Calculations with PBE in CP2K 2026.2 were used to determine the pressure at which Ge7Sn (Cm) attains a lattice parameter a of 13.7287 Å, within 0.0080 Å. Only the settings 0, 0.5, 1 and 2 GPa are accessible in the present set of runs.

A first calculation at 0.5 GPa results in 13.7630 Å. At this stage the result was too high. It is known that pressure usually shortens the lattice parameters, so 2 GPa was chosen next, giving 13.6508 Å. The linear estimate from the last two runs is about 0.96 GPa. Choosing the nearest setting, 1 GPa, gives 13.7241 Å. After three runs, the setting 1 GPa gives 13.7241 Å, which meets the target of 13.7287 Å.